Finding the biaxial strain in the (0001) plane that gives Nb2WMo2 (R-3m) the wanted density

At which biaxial strain in the (0001) plane does the density of Nb2WMo2 (R-3m) come to 11.66 g/cm³, within 0.01 g/cm³? We answer this with PET-OMAD-S calculations in UPET. We can only run the calculation at -3, -2, -1 and 0 %.

Our first run is at -1 % and gives 11.58 g/cm³. So far the result is too low. We know that stretching a crystal usually lowers its density, and that points the search toward -3 %. The run with -3 % gave 11.74 g/cm³. The linear estimate from the last two runs is about -2.0 %. The nearest setting we can use is -2 %, and it gives 11.66 g/cm³. That is within the tolerance, so the search stops here.